Using PET-OMat-S in UPET, we calculate the transverse speed of sound of 13 crystals of three elements one by one until one reaches 2.2 km/s within 0.1 km/s. Earlier calculations have already provided the mean nearest-neighbour distance of every candidate:

```json
[
  {"candidate": "Sn7TeSe6", "structure": "C2/m", "mean nearest-neighbour distance (Å)": 3.026},
  {"candidate": "CoNiB", "structure": "Fmmm", "mean nearest-neighbour distance (Å)": 2.120},
  {"candidate": "HfMoN2", "structure": "P312", "mean nearest-neighbour distance (Å)": 2.236},
  {"candidate": "ZnIn2S4", "structure": "Aem2", "mean nearest-neighbour distance (Å)": 2.425},
  {"candidate": "W3MoN4", "structure": "Pmn2_1", "mean nearest-neighbour distance (Å)": 2.190},
  {"candidate": "LiCo3C", "structure": "Pm-3m", "mean nearest-neighbour distance (Å)": 2.013},
  {"candidate": "BaSr3Pb4", "structure": "Cm", "mean nearest-neighbour distance (Å)": 3.357},
  {"candidate": "SrRhAs", "structure": "P6_3/mmc", "mean nearest-neighbour distance (Å)": 2.738},
  {"candidate": "Ni3Au3Sn2", "structure": "Pm", "mean nearest-neighbour distance (Å)": 2.645},
  {"candidate": "TiNbAl6", "structure": "P4/mmm", "mean nearest-neighbour distance (Å)": 2.721},
  {"candidate": "Ti2AlRu", "structure": "Heusler", "mean nearest-neighbour distance (Å)": 2.715},
  {"candidate": "B4PN3", "structure": "Pm", "mean nearest-neighbour distance (Å)": 1.624},
  {"candidate": "WMoN2", "structure": "I4mm", "mean nearest-neighbour distance (Å)": 2.087}
]
```

Among crystals of three elements, a larger mean nearest-neighbour distance has mostly gone with a lower transverse speed of sound in earlier results, and the choice follows this. Ni3Au3Sn2 comes first and gives 1.3 km/s. The value falls short, so we choose a smaller mean nearest-neighbour distance. ZnIn2S4, with 2.425 Å, gives 2.2 km/s. The target of 2.2 km/s is met, and the search ends with this crystal.